At which biaxial strain in the (001) plane does the band gap of MgMn2O4 (Fddd) reach 0.76 eV, give or take 0.02 eV? Calculations with PBEsol in VASP can answer that. Only 0, +1.5, +3 and +4.5 % are available as settings for the runs.

We start at +4.5 % and get 0.42 eV.

The opening run sat at one end of the range of settings, and its value was too low. With only one direction left to explore, we move to +1.5 %, which produces 0.75 eV.

That is close enough, and the search ends.